On the pressure required for a given lattice parameter a of AlB2PN2 (P-6m2)

At what pressure does the lattice parameter a of AlB2PN2 (P-6m2) reach 2.980 Å, to within 0.001 Å? This question is addressed here by calculations with PET-OMat-S+D3(BJ) in UPET. The set of settings at which calculations were possible is limited to 0, 1, 2 and 3 GPa.

The search begins at 0 GPa, where the value obtained is 2.990 Å. The search has so far produced a value that is too high. As pressure usually shortens the lattice parameters, the next run is made at 2 GPa, which returns 2.980 Å. The target is thus reached within the tolerance, and the search ends here.